In this section, the strain along [010] under uniaxial stress was sought at which the uniaxial stress of ScHfGa2Mo2 (Amm2) reached −2.9 GPa to within 0.5 GPa. The runs were made with PBEsol in GPAW. Only the settings -3, -1.5, +1.5 and +3 % were open to calculation.

The search began at +1.5 %, where the value came out at 2.4 GPa. Because more stretching needs more tensile stress, and the value up to this point was too high, −1.5 % was taken as the next setting. It yielded −2.6 GPa. With this value inside the tolerance, the search was complete after two runs.